Which of these 11 crystals of three elements has a maximum zone-centre phonon frequency without LO shift of 132.4 cm⁻¹, to within 30.0 cm⁻¹? To find out, we calculate the maximum zone-centre phonon frequency without LO shift for one candidate at a time, using MACE-MPA-0 in MACE 0.3.16.

Earlier calculations give us the volume per atom of every candidate. These values are collected in the following table.

```
candidate,structure,volume per atom (Å³)
Pt6Si2Ge,P31m,15.3
AuPdSn2,P-31m,22.2
MgSc2O4,I4/mmm,11.1
Rb4SeS4,P-43m,35.8
ZrTaN2,P-6m2,11.4
VZnAs,C2,14.6
Ga5SbAs4,R3m,24.8
W2MoO9,P-3m1,14.4
YSc2N3,Immm,12.7
CdSnTe3,R3m,30.9
CoCu2Se3,P-6m2,19.8
```

Earlier calculations on crystals of three elements show a trend that guides our choice: crystals of this kind with a larger volume per atom mostly have a lower maximum zone-centre phonon frequency without LO shift.

We start with YSc2N3, whose maximum zone-centre phonon frequency without LO shift comes out as 540.7 cm⁻¹. The result is above the target. Moving to a larger volume per atom leads to Ga5SbAs4, whose volume per atom is 24.8 Å³. The calculation gives 244.6 cm⁻¹. If we draw a straight line through the last two results, it reaches the target at a volume per atom of roughly 29.4 Å³. The closest remaining candidate is CdSnTe3 (30.9 Å³), which gives 115.6 cm⁻¹. This lies close enough to 132.4 cm⁻¹, so the search ends with this crystal after three runs.